This search goes through 12 films that contain zinc to find one with a band gap of 1.63 eV, within 0.07 eV. The band gap is calculated with PBE in GPAW, one candidate at a time. Since the mean nearest-neighbour distance of each candidate was calculated earlier, we can list it right away:

| candidate | crystal structure | film | mean nearest-neighbour distance (Å) |
|---|---|---|---|
| ZnAs(010) | Pbca | 11.0 Å | 2.475 |
| ZnNi(110) | P4/mmm | 3.8 Å | 2.450 |
| BaZn2(001) | Imma | 6.1 Å | 2.795 |
| ZnS(11-20) | P6_3mc | 7.7 Å | 2.292 |
| K4ZnP2(11-20) | R-3m | 8.5 Å | 2.779 |
| BaZn2Ga2(100) | P4/nmm | 4.5 Å | 2.735 |
| NbZn3(111) | Cu3Au type | 4.5 Å | 2.588 |
| MgZn(100) | – | 8 Å, Mg at the surface | 2.758 |
| ZnIn2Se4(101) | I-42m | 15.7 Å | 2.514 |
| Ca2ZnPt(010) | Amm2 | 6.3 Å | 2.756 |
| Zn3Se2S(10-10) | P6_3mc | 10.3 Å | 2.376 |
| ZnHgTeSe(11-20) | R3m | 4.4 Å | 2.533 |

What do earlier results for films that contain zinc tell us? Mostly, a larger mean nearest-neighbour distance goes together with a smaller band gap, and we will let this guide the choice.

To start, we calculate MgZn(100) and obtain 0.00 eV. This is too low, so a crystal with a smaller mean nearest-neighbour distance is taken next: ZnNi(110), with 2.450 Å. It gives 0.00 eV. Because the result is too low, we choose ZnS(11-20), whose mean nearest-neighbour distance of 2.292 Å is smaller. Its result is 2.57 eV. A straight line through the last two results puts the target at a mean nearest-neighbour distance of about 2.350 Å. Among the crystals left, Zn3Se2S(10-10) comes nearest (2.376 Å), and it gives 1.72 eV. So far the search has not found a match. From the results and the rule that guided the search, the crystal we want should have a mean nearest-neighbour distance between 2.376 Å and 2.450 Å, yet none of the remaining candidates falls in that range. The closest result came from Zn3Se2S(10-10), with 1.72 eV.